Among 10 crystals of two elements, which one has a band gap of 2.9 eV, within 0.1 eV? I find out with DD-r2SCANH calculations in the unnamed code, one crystal at a time. All calculations start from structures relaxed with another method, r2SCAN. I list the known mean atomic mass for each candidate here.

```
candidate	structure	mean atomic mass (u)
GaN	P4_2/mnm	41.87
Ge3N4	I-43d	39.13
GeSe2	I-42d	76.86
GaN	zinc blende	41.87
SnSe2	I-42d	92.22
MgO	rock salt	20.15
ZrO2	P2_1/c	41.07
MgSe	rock salt	51.64
ZrSe2	I-42d	83.06
Nb2O5	C2/m	37.97
```

To pick candidates, I rely on what earlier results show for crystals of two elements: those with a higher mean atomic mass mostly have a smaller band gap.

1. The first candidate is Nb2O5, and its band gap comes out as 5.1 eV.
2. The result is above the target. I therefore choose GeSe2, with a higher mean atomic mass of 76.86 u, and get 2.9 eV.

It matches the target of 2.9 eV within the tolerance, so this is the crystal I was looking for.